The aim is the biaxial strain in the (111) plane that brings the density of Cs2AgSbCl6 (Fm-3m) to 3.66 g/cm³, within 0.01 g/cm³. Calculations with CHGNet 0.3.0 in the chgnet package answer this. Computations were restricted to 0, +1.2, +2.4 and +3.6 %.

The first run, at 0 %, gives 3.69 g/cm³.

The current value is too high, and stretching a crystal usually lowers its density. Accordingly, +2.4 % is tried next and yields 3.63 g/cm³.

A linear estimate from the last two runs puts the target at about +1.2 %. The nearest setting available is +1.2 %, which gives 3.66 g/cm³.

This is within tolerance of the target, and the search ends.